**Biaxial strain in the (001) plane needed for a given maximum zone-centre phonon frequency without LO shift in Si (diamond)**

Which biaxial strain in the (001) plane gives Si (diamond) a maximum zone-centre phonon frequency without LO shift of 506.45 cm⁻¹, within 0.70 cm⁻¹? Runs with PBEsol in Quantum ESPRESSO settle it. The available settings are -1, -0.5, 0, +0.5 and +1 %, and no others can be run.

First run: 0 %, result 509.30 cm⁻¹.

That is too high, and one run does not show which way to go. A second run at −0.5 % gives 513.27 cm⁻¹.

A linear estimate from the last two runs puts the target near +0.36 %. The closest setting, +0.5 %, gives 506.65 cm⁻¹.

This meets the target of 506.45 cm⁻¹ within the tolerance, and the search ends after three runs.